Calculations with PBEsol in FLEUR are used to determine the number of layers at which ZrS2 (CdI2 type) has a minimum direct gap of 1.46 eV, within 0.01 eV. Structural relaxation preceded the calculations and was carried out with PBE+D3(BJ). Because the runs were restricted to 1, 2, 3 and 5 layers, intermediate settings are not considered here.

For the first run, at 3 layers, the value obtained is 1.56 eV. This is above the target, and a single run does not show in which direction to move, so a second run is made at 2 layers. It gives 1.58 eV. Since the last step moved away from the target, the search turns to the other side, to 5 layers, which gives 1.46 eV. In total three runs were needed, as this result falls within the tolerance.